This section determines the biaxial strain in the (010) plane for which NiPtSiGe (Pm) has a density of 10.123 g/cm³, with a tolerance of 0.006 g/cm³. The calculations were done with VASP 6.6.1 at the PBE level. Only the settings -1.5, -1, -0.5 and 0 % can be run.

A first calculation at 0 % yields 10.089 g/cm³. So far the value is too low. It is known that stretching a crystal usually lowers its density. The next setting is therefore -0.5 %, which gives 10.127 g/cm³. The deviation from the target is within the tolerance, which ends the search.